The aim here is a density of 5.240 g/cm³ for ZrSiS (P4/nmm), accurate to 0.010 g/cm³, and the setting to vary is the biaxial strain in the (110) plane. All runs use PET-OMat-S+D3(BJ) in UPET 0.3.1. It is worth stating the constraint explicitly: the only settings available for runs are -3, -2, -1 and 0 %.

At 0 %, the starting point, the result is 5.064 g/cm³.
The value so far is too low. Since stretching a crystal usually lowers its density, the next setting should lie on the side this indicates, and so we take -2 %, which gives 5.235 g/cm³.
That meets the tolerance, and we can stop after two runs.